The question here is which biaxial strain in the (0001) plane brings the mean nearest-neighbour distance of MgZnSeS (P3m1) to 2.3857 Å, within 0.0007 Å. We answer it with LDA calculations in VASP. Runs are possible at -1.5, -1, -0.5 and 0 %, and at no other settings.

We start at 0 % and get 2.3950 Å.

With the current value too high, we can use a simple physical fact. Stretching a crystal usually moves its atoms apart. Following this, the search moves to -0.5 % and obtains 2.3904 Å.

On a straight line through the last two points, the target sits at about -1.01 %. The closest setting available is -1 %, with a result of 2.3859 Å.

That is close enough, and the search ends.